The aim is to find, among 11 crystals of three elements, one with an effective electron mass of 0.645 mₑ, to within 0.020 mₑ. Candidates are calculated one after another with PBEsol+D3(BJ), using SIESTA.

Earlier calculations give the following values of minimum direct gap for the candidates.

| candidate | minimum direct gap (eV) |
|---|---|
| AlIn5P6 (P3m1) | 1.08 |
| MgSnO3 (R32) | 2.11 |
| LaSO (Cmce) | 1.88 |
| Mg5ZnO6 (Cmmm) | 3.93 |
| KMgP (P4/nmm) | 2.12 |
| MgBeSe2 (P6_3mc) | 2.81 |
| Zn5Se2S3 (R3m) | 1.82 |
| Li8S3O (Pm-3m) | 3.00 |
| MgCd4Se5 (I-4m2) | 1.01 |
| LaAlO3 (cubic perovskite) | 3.55 |
| CaSi6N8 (Imm2) | 3.31 |

Earlier results for crystals of three elements show that those with a larger minimum direct gap mostly have a larger effective electron mass. This guides the choice of the next candidate. Candidate 1 is CaSi6N8. The calculation gives 1.323 mₑ. The result is too high. We move to a crystal with a smaller minimum direct gap, AlIn5P6 (1.08 eV), which gives 0.094 mₑ. From the last two results, a straight line meets the target at a minimum direct gap of roughly 2.08 eV. Among those left, MgSnO3 is nearest with 2.11 eV, and its result is 0.244 mₑ. Too low, so a larger minimum direct gap is wanted next. Li8S3O, with 3.00 eV, gives 0.506 mₑ. After four runs, the search ends without a match. The results so far, together with the rule that guided the search, place the wanted minimum direct gap between 3.00 eV and 3.31 eV, but none of the untried candidates falls in that range. The closest result was that of Li8S3O, at 0.506 mₑ.